# Dependence of the volume per atom of HfFeSe (half-Heusler) on strain along [111] under uniaxial stress

This section determines, by PET-OMAD-S calculations in UPET 0.3.1, the strain along [111] under uniaxial stress for which the volume per atom of HfFeSe (half-Heusler) is 15.930 Å³, within 0.010 Å³. No settings other than -1.2, 0, +1.2 and +2.4 % are accessible to calculation.

The search begins at 0 %, where the result is 15.855 Å³.

At this stage the result was too low. It is known that stretching a crystal usually gives it more volume. Accordingly, the search moved to +1.2 %, where the calculated value was 15.925 Å³. This satisfies the tolerance. In total the search comprised two runs.